The aim is to identify which of 9 crystals of space group P31m has an elastic constant C13 of 78.7 GPa, within 2.0 GPa. The elastic constant C13 is calculated for one candidate at a time, using PET-OMat-S in UPET. The table below lists the previously calculated volume per atom for each of the candidates.

\begin{tabular}{lr}
\hline
candidate & volume per atom (Å³) \\
\hline
GaIn5N6 & 15.3 \\
Al6AsN5 & 12.2 \\
Mg3Zn3TeSe3S2 & 25.0 \\
Zn3Cd3TeSe3S2 & 26.4 \\
AlIn5N6 & 15.0 \\
Cd2BiAsSe6 & 27.1 \\
MgCd3Cu2O6 & 14.4 \\
Ga3InBi2N6 & 15.3 \\
AlGa2In3Sb6 & 33.3 \\
\hline
\end{tabular}

For crystals of space group P31m, previous results indicate that the elastic constant C13 is mostly lower where the volume per atom is larger. The next candidate is chosen on this basis. The search begins with AlGa2In3Sb6. Its elastic constant C13 is calculated to be 19.6 GPa. Since the result falls short of the target, the next candidate should have a smaller volume per atom. GaIn5N6, at 15.3 Å³, is selected and yields 73.0 GPa. A straight line through the last two results places the target at a volume per atom of about 13.4 Å³. Of the remaining candidates, MgCd3Cu2O6 comes closest, at 14.4 Å³, and gives 79.7 GPa. With this result the search is complete after three runs. The crystal matches 78.7 GPa within the tolerance.